For La3InN (Pm-3m), the biaxial strain in the (001) plane is sought at which the mean nearest-neighbour distance equals 2.8138 Å to within 0.0020 Å. The runs were made in UPET with PET-OMat-S. Runs are possible at 0, +1.5, +3 and +4.5 % and at no other settings.

A first run was made at 0 %, giving 2.7837 Å. It is known that stretching a crystal usually moves its atoms apart. As the current value is too low, +1.5 % is chosen for the next run, and a value of 2.7929 Å is obtained. A straight line through the last two runs reaches the target at about +4.9 %. The nearest available setting, +4.5 %, was run next and gave 2.8146 Å. This agrees with the target of 2.8138 Å within the tolerance. The search is therefore completed, after three runs.